For Ru2B3 (P6_3/mmc), the task is to find the biaxial strain in the (0001) plane at which the strain normal to the plane comes to -0.394 %, give or take 0.050 %. The runs were done with PET-MAD-S 1.6 in UPET. Since the calculations can only be done at -1, -0.5, +0.5 and +1 %, the question really comes down to which of these settings gets closest.

The first run, at -0.5 %, gives 0.254 %. The current result is too high, and a crystal that is stretched in a plane usually gets thinner across it. Putting those two together, the next setting to try was +1 %. It gave -0.424 %. At +1 % the result is -0.424 %, which is within range of -0.394 %. So the search ends here, after two runs.